The question here is which of 10 crystals of space group I4mm has a formation energy of −1.499 eV/atom, within 0.090 eV/atom, where the formation energy is calculated with PBE in CP2K one candidate at a time.

Below, each candidate is shown with its mean atomic mass, known beforehand.

```
candidate,mean atomic mass (u)
Sr3HfTiO7,50
TiTaNbSi3,68
HfTaNbC3,81
Zr3Hf4C3N4,77
BaSrRhO4,56
ZrSnPb2O6,72
HfMoO5,51
NaIrSi3,60
ZrWO5,51
Hf2TiNb2N5,66
```

The choice is guided by a pattern seen in earlier results for crystals of space group I4mm: a higher mean atomic mass mostly comes with a higher formation energy.

1. The search begins with HfTaNbC3, at −0.811 eV/atom.
2. The target lies below this value. The next crystal should have a lower mean atomic mass, and Zr3Hf4C3N4, at 77 u, is chosen. Its result is −1.534 eV/atom.

This crystal meets the tolerance, and the search closes after two runs.